At which share of As replaced by P does the lattice parameter a of Al2SbAs (R3m) reach 7.3250 Å, within 0.0080 Å? I answered this with PBE calculations in the unnamed code. The only settings available for runs are 0, 33.3, 66.7 and 100 %.

First run: 100 %, result 7.1693 Å.

The next run uses 66.7 % and gives 7.2190 Å. I chose it because the first run, made at the extreme setting, gave a result that was too low, so only settings on one side were left.

Right direction, not far enough yet. Next is 33.3 %, giving 7.2690 Å.

Not far enough yet, so the next run is further along at 0 %, which gives 7.3194 Å.

That is close enough to 7.3250 Å, so I ended the search here.